**Which of the point defects in crystals that contain chlorine has the wanted gap between filled and empty levels**

This exercise looks for a gap between filled and empty levels of 0.21 eV, within 0.03 eV, among 11 point defects in crystals that contain chlorine. Candidates are run one after the other with rVV10 in the unnamed plane-wave code.

Previous calculations provide the distance to the site's neighbours of each candidate. The table lists them.

```
candidate    crystal structure                                                             defect  mean distance to neighbours (Å)
InCl                      Cmcm                                                             25% Cd                            2.997
VClO                      Pmmn                    25% Se, +1.5% biaxial strain in the (001) plane                            2.363
Sn2AsPCl2                   Pm                                                              25% S                            2.598
CrCl3                      R-3                                         Mn-doped, cell of 32 atoms                            2.328
MgCl2                CdI2 type  S-doped, +1% biaxial strain in the (0001) plane, cell of 54 atoms                            2.513
ZrI2Cl2                   P2/c                                         Se-doped, cell of 30 atoms                            2.698
PaCl5                     C2/c                                                             25% Hf                            2.559
BeCl2                     Ibam                                         Se-doped, cell of 30 atoms                            2.220
MnCl2                     R-3m                                          O-doped, cell of 36 atoms                            1.971
Hg3Bi2S2Cl8               C2/m                                                           16.7% Pb                            2.886
MoCl3                     C2/m                                          S-doped, cell of 32 atoms                            2.274
```

For point defects in crystals that contain chlorine, earlier results link a larger distance to the site's neighbours to a smaller gap between filled and empty levels in most cases. The choice of candidates follows this rule.

Starting with Se-doped BeCl2, we get 0.97 eV. We need a lower value and therefore a larger distance to the site's neighbours. The next candidate, Hg3Bi2S2Cl8 with 16.7% Pb (2.886 Å), yields 0.04 eV. The last two results, joined by a straight line, point to a distance to the site's neighbours near 2.764 Å. Running Se-doped ZrI2Cl2, whose distance to the site's neighbours of 2.698 Å is the nearest among those left, gives 0.20 eV. The result matches the target of 0.21 eV, so this is the crystal sought. The search ends after three runs.